# Which of the crystals that contain molybdenum has the wanted formation energy?

Using Quantum ESPRESSO with PBE, we calculate the formation energy of 10 crystals that contain molybdenum one at a time until one comes within 0.080 eV/atom of −1.993 eV/atom.

For guidance, the table below gives the known mean atomic mass of every candidate.

| candidate | structure | mean atomic mass (u) |
|---|---|---|
| ZrTaMo | Cmme | 123 |
| W4Mo | Fmmm | 166 |
| WMoO4 | P2/c | 57 |
| MoSiN2 | P3m1 | 38 |
| NbWMoSi6 | Fmm2 | 60 |
| Ru3Mo | P-6m2 | 100 |
| WMoSi2Ge2 | C2/m | 80 |
| NbMn2MoO8 | Pm | 36 |
| VMoN2 | P3m1 | 44 |
| ZrMoN2 | R-3m | 54 |

Among crystals that contain molybdenum, earlier results indicate that the mean atomic mass and the formation energy tend to rise together. This is used to guide the choice.

First up is ZrTaMo, which gives 0.053 eV/atom. The last result is too high, which points to a crystal with a lower mean atomic mass. For NbMn2MoO8, with 36 u, we get −1.994 eV/atom. That makes it the crystal the search was after, and it ends after two runs.